At which biaxial strain in the (001) plane does the volume per atom of ZrTiGe (Cmcm) reach 18.47 Å³, within 0.06 Å³? Calculations with PBEsol in VASP answer this. Calculations can be run only at the settings -2.4, -1.2, 0, +1.2 and +2.4 %, so the answer has to be taken from among these values.

Starting at 0 %, the calculation gives 17.87 Å³. It is known that stretching a crystal usually gives it more volume. As the value obtained so far is too low, the search moves to +1.2 %, and the result there is 18.15 Å³.

A straight line through the last two runs reaches the target at about +2.6 %. The nearest available setting is +2.4 %, which gives 18.44 Å³. The result lies within the tolerance, and the search stops here.